Calculations with GFN1-xTB in tblite 0.8.0 are used to find the biaxial strain in the (0001) plane at which the density of Si4SnC5 (P3m1) comes to 4.195 g/cm³, allowing a deviation of 0.008 g/cm³. Calculations can be performed only at the following settings: -0.75, 0, +0.75 and +1.5 %.

The search begins at +0.75 %, where the value obtained is 4.098 g/cm³. At this stage the result is too low. It is known that stretching a crystal usually lowers its density, and the search therefore moves to -0.75 %, where the value is 4.198 g/cm³. The result is thus close enough to the target, and the search is complete after two runs.